# How the pressure must be set to reach the wanted lattice parameter c in Li2TaNbO6 (R3)

The lattice parameter c of Li2TaNbO6 (R3) is to be brought to 13.5958 Å, within 0.0100 Å, by choosing the pressure. Each run is a PBEsol calculation in VASP 6.6.1. Restrict the search to 0, 2, 4, 6 and 8 GPa, since these are the only settings at which runs can be carried out.

At 0 GPa the result is 13.7935 Å. The value so far is too high. Since pressure usually shortens the lattice parameters, the next setting to try is 2 GPa, which gives 13.7398 Å. A linear estimate from the last two runs puts the target near 7.4 GPa. We take the closest setting, 8 GPa, and obtain 13.5924 Å. The result agrees with the target of 13.5958 Å within the tolerance, so no further runs are needed.

All the runs mentioned so far are given in the table below, in the order of calculation.

```
pressure (GPa)    c (Å)
0               13.7935
2               13.7398
8               13.5924
```